# Target density of AlGa3In2P6 (Cm): search over the biaxial strain in the (100) plane

This search seeks the biaxial strain in the (100) plane for which the density of AlGa3In2P6 (Cm) equals 4.116 g/cm³ within 0.009 g/cm³. All runs are PET-MAD-S 1.6 calculations in UPET. Only the settings -0.8, 0, +0.8 and +1.6 % are available for calculation.

A first calculation at 0 % gives 4.088 g/cm³.

The search has so far given a value that is too low. We used the fact that stretching a crystal usually lowers its density to choose the next setting. That setting is -0.8 %. The result is 4.132 g/cm³.

Between -0.8 % and 0 % there is no further setting to try. The results for these two settings enclose the target of 4.116 g/cm³. Neither is close enough to it. The best available choice is -0.8 %, which gives 4.132 g/cm³. A linear estimate puts the target at about -0.51 %.